At what pressure does the minimum direct gap of SnTeO4 (Cmmm) reach 2.176 eV, to within 0.004 eV? We answer this with calculations using r2SCAN in GPAW 26.7.0. It should be borne in mind that the atomic positions and cell shapes come from a prior relaxation with PBEsol. The settings at which a run can be made are 0, 5, 10 and 15 GPa, and none besides.

Starting at 0 GPa, the result is 2.091 eV. With the first run made at a limit of the range and its value too low, settings on only one side are left for consideration. 5 GPa is selected next. The result is 2.134 eV. Drawing a straight line through the two most recent results, we expect the target near 9.9 GPa. We therefore run at 10 GPa, the closest setting to hand, and obtain 2.160 eV. The straight line through the last pair of points crosses the target at about 13.1 GPa, so the next run is at 15 GPa, the nearest setting. It yields 2.173 eV. This meets the target of 2.176 eV within the tolerance, and the search ends after four runs.